**Search among films with (010) faces that contain oxygen for a target electron affinity**

To find which of 13 films with (010) faces that contain oxygen reaches an electron affinity of 4.92 eV within 0.20 eV, we ran PBE calculations in CP2K, one candidate at a time. We did not relax the structures again. They had been relaxed earlier with PBEsol. Each candidate's band gap had been calculated earlier. These values are given below.

```json
[
  {"candidate": "Li2TaNbO6(010)", "crystal structure": "Amm2", "film": "13.1 Å", "band gap (eV)": 3.395},
  {"candidate": "BaSr4O5(010)", "crystal structure": "Immm", "film": "10.4 Å", "band gap (eV)": 2.463},
  {"candidate": "SnSiO4(010)", "crystal structure": "Cmmm", "film": "6.4 Å", "band gap (eV)": 1.709},
  {"candidate": "Zn2SiO4(010)", "crystal structure": "Pbam", "film": "4.7 Å", "band gap (eV)": 1.767},
  {"candidate": "AlInCu2O4(010)", "crystal structure": "C2/m", "film": "4.6 Å", "band gap (eV)": 0.355},
  {"candidate": "LiCo2AgO4(010)", "crystal structure": "C2/m", "film": "5.7 Å", "band gap (eV)": 0.205},
  {"candidate": "GaBSO2(010)", "crystal structure": "Ima2", "film": "18.0 Å", "band gap (eV)": 1.174},
  {"candidate": "Ge2N2O(010)", "crystal structure": "Cmc2_1", "film": "5.8 Å", "band gap (eV)": 1.702},
  {"candidate": "LuTaO4(010)", "crystal structure": "P2/c", "film": "10.8 Å", "band gap (eV)": 4.161},
  {"candidate": "HfSnO4(010)", "crystal structure": "P2_1/m", "film": "5.2 Å", "band gap (eV)": 1.782},
  {"candidate": "Sc2TiSiO7(010)", "crystal structure": "Cm", "film": "8.7 Å", "band gap (eV)": 3.889},
  {"candidate": "V2O5(010)", "crystal structure": "Pmmn", "film": "17.5 Å", "band gap (eV)": 1.062},
  {"candidate": "HfO2(010)", "crystal structure": "P2_1/c", "film": "7.8 Å", "band gap (eV)": 1.954}
]
```

We used a trend from earlier results for films with (010) faces that contain oxygen: those with a larger band gap mostly have a smaller electron affinity.

1. The search began with Ge2N2O(010). Its electron affinity was 4.65 eV.
2. This was too low, so a crystal with a smaller band gap came next: GaBSO2(010), whose band gap is 1.174 eV. It gave 5.00 eV.

It was within the tolerance, so this crystal was the one sought and the search stopped.